Among 10 crystals of space group I-42d that contain sulfur, a crystal is sought whose effective hole mass lies within 0.01 mₑ of 0.60 mₑ. The effective hole mass is obtained candidate by candidate from HSE06 calculations in VASP 6.6.1. For each candidate, the band gap has been determined in earlier calculations. These values are as follows.

```
candidate  band gap (eV)
MgHgS2               2.3
NaInS2               3.1
SiS2                 4.3
NaGaS2               3.8
AgGaS2               2.3
LiGaS2               4.2
GeS2                 3.8
KGaS2                3.8
SnS2                 3.1
GaCuS2               2.2
```

Earlier results for crystals of space group I-42d that contain sulfur show that those with a larger band gap mostly have a larger effective hole mass, and this guides the choice of candidates.

1. The first candidate is KGaS2, whose effective hole mass comes out as 0.82 mₑ.
2. The last result is too high, so a crystal with a smaller band gap was taken next: NaInS2, with a band gap of 3.1 eV. It gave 0.74 mₑ.
3. The result lies above the target. Accordingly, MgHgS2 was selected, whose band gap of 2.3 eV is smaller. Its calculation yielded 0.61 mₑ.

This crystal is therefore the one sought, and the search is concluded after three runs.